The aim of this search is to find the pressure at which the change in volume per atom of LaIr3 (R-3m) reaches −2.8 %, within 0.3 %. The question is answered with vdW-DF-cx calculations in SIESTA 5.4.2. It should be kept in mind that the runs are restricted to the settings 4, 8, 12 and 16 GPa.

As a starting point, a run at 8 GPa yields −3.4 %. Because the result is too low and a single run cannot reveal the direction to take, a further calculation follows at 4 GPa. It gives −1.8 %. The target of −2.8 % lies between the results for 4 GPa and 8 GPa, which are neighbouring settings, yet neither result falls within the tolerance. The closest is 8 GPa, with −3.4 %. A straight line between the two results reaches the target at about 6.5 GPa.